At which share of Ge replaced by Sn does the maximum zone-centre vibration frequency of Ge3N4 (P6_3/m) reach 888.7 cm⁻¹, within 4.0 cm⁻¹? Calculations with PBEsol in the unnamed plane-wave code answer this. Only the settings 0, 33.3, 66.7, 83.3 and 100 % are available for a run, and the search stays within them.

We start at 83.3 % and obtain 808.1 cm⁻¹. This is too low, and a single run does not show which way to go. A second run at 33.3 % gives 881.2 cm⁻¹. We continue in the same direction to 0 %, since the last step did not go far enough. The result is 890.1 cm⁻¹. That is close enough to the target of 888.7 cm⁻¹, and the search ends here.